For Hf (hcp), the share of Hf replaced by Ti is sought at which the lattice parameter c equals 4.983 Å within 0.020 Å. The search uses PET-MAD-S 1.6 as implemented in UPET. Runs may be carried out at 0, 25, 50, 75 and 100 %, and at no other settings.

Run one is made at 75 % and gives 4.792 Å. This is below the target, and a single run does not show which way to move, so a second run is made at 50 %. It gives 4.911 Å.

Fitting a straight line to the last two results puts the target at roughly 35 %. The closest setting that can be used is 25 %, and it gives 4.989 Å. This run, at 25 %, gives 4.989 Å, which is close enough to 4.983 Å. The search took three runs.